Let's search 11 films with (001) faces for one whose band gap comes to 3.144 eV, within 0.100 eV, calculating one candidate at a time with PBEsol in VASP 6.6.1. So we start from what earlier calculations give for the mean nearest-neighbour distance of each candidate:

```
candidate     crystal structure                     film  mean nearest-neighbour distance (Å)
NaBiF6(001)               Fm-3m                    4.3 Å                                 2.05
MgF2(001)                rutile                   13.7 Å                                 1.94
Fe2Co3(001)                C2/m                    7.9 Å                                 2.36
LiInCl2(001)                  –   9 Å, Li at the surface                                 2.42
Ta3N5(001)                    –  10 Å, Ta at the surface                                 1.95
In(001)                  I4/mmm                   10.8 Å                                 3.29
GaAlP2(001)                Pmmn                    7.2 Å                                 2.43
BiPO4(001)                 Cmcm                    3.6 Å                                 1.66
PbS(001)              rock salt                    8.8 Å                                 2.85
Pb(001)                       –   7 Å, Pb at the surface                                 3.45
HfNi(001)                  Cmcm                   10.0 Å                                 2.55
```

Earlier results for films with (001) faces show that those with a larger mean nearest-neighbour distance mostly have a smaller band gap, so we use that to choose.

Starting with PbS(001), we get a band gap of 0.872 eV.

Below the target. Next is NaBiF6(001), whose mean nearest-neighbour distance is smaller at 2.05 Å, giving 3.225 eV.

So this is the crystal we were looking for.